The task is to find the thickness of a film with (001) faces at which ScN (rock salt) has a band gap of 0.59 eV, to within 0.01 eV. The calculations use LAK in VASP 6.6.1. Keep in mind that the structures were not relaxed with the same method: the relaxation was done with PBE. Only 6.8, 9, 11.3 and 13.5 Å can be chosen as settings for a run.

Our first calculation is at 6.8 Å. It gives 0.76 eV. The first run used a setting at one end of the range, and its value came out too high. That leaves only settings on one side, so the next run uses 9 Å, which gives 0.67 eV. The direction was right, the step too short. At 11.3 Å, further on, the result is 0.59 eV. Since this lies within the tolerance, we stop here.